## Which strain along [0001] under uniaxial stress gives V3Sb2Se3 (P-62m) the wanted volume per atom

We look for the strain along [0001] under uniaxial stress that brings the volume per atom of V3Sb2Se3 (P-62m) to 20.840 Å³ (tolerance 0.020 Å³), calculating with PET-OMat-S in UPET. Runs are restricted to -1.2, 0, +1.2 and +2.4 %, and no other settings can be requested.

We start at 0 % and obtain 20.518 Å³.

Stretching a crystal usually gives it more volume. With the value so far too low, the search continues at +2.4 %, which yields 20.851 Å³. That is close enough to the target of 20.840 Å³, and no further runs are needed.